Among 10 films that contain silicon, we look for one with an ionisation energy of 8.3 eV within 0.1 eV, calculating the ionisation energy with PBEsol in VASP for one candidate at a time. The calculations start from crystal structures relaxed with PBE. The following table shows the band gap of each candidate, taken from earlier calculations.

| candidate | crystal structure | film | band gap (eV) |
|---|---|---|---|
| SiC(11-20) | P-6m2 | 10.8 Å | 0.63 |
| SiGe5(11-20) | P3m1 | 6.0 Å, H-capped | 1.21 |
| Si2P2O(010) | Cmc2_1 | 12.7 Å | 0.98 |
| Li4SiGeS6(010) | Cm | 11.8 Å | 2.37 |
| SiO2(0001) | P3_121 | 5.5 Å | 3.42 |
| MgSiP2(010) | Pna2_1 | 4.0 Å | 1.66 |
| CaAl2SiPb(11-20) | P3m1 | 4.3 Å | 0.74 |
| TiSiC2(10-10) | P6_3mc | 14.0 Å | 0.49 |
| Mg2SiSnN4(100) | I-4 | 4.7 Å | 0.72 |
| Si3C(11-20) | P3m1 | 6.8 Å | 0.16 |

Earlier results establish a rule that holds for films that contain silicon: the band gap and the ionisation energy mostly rise together. This rule steers the search.

The search starts at SiC(11-20), whose ionisation energy is 5.1 eV. The result is too low. A larger band gap points to SiO2(0001), with 3.42 eV, and the calculation gives 8.3 eV. This crystal meets the target of 8.3 eV, and the search stops.